Biaxial strain in the (001) plane required for a given band gap in Si3N4 (I-43d)

Calculations (HSE06@PBE, GPAW 26.7.0) are used to find at which biaxial strain in the (001) plane the band gap of Si3N4 (I-43d) equals 5.333 eV, to within 0.020 eV. Geometries: relaxed earlier with PBEsol. The available settings are limited to 0, +1, +2 and +3 %.

At 0 %, 5.554 eV is obtained. Since the first run, at the outermost setting, came out too high, the search is confined to the settings on one side of it. The next run, at +2 %, gave 5.340 eV. The value is within the tolerance, and the search was stopped here, after two runs.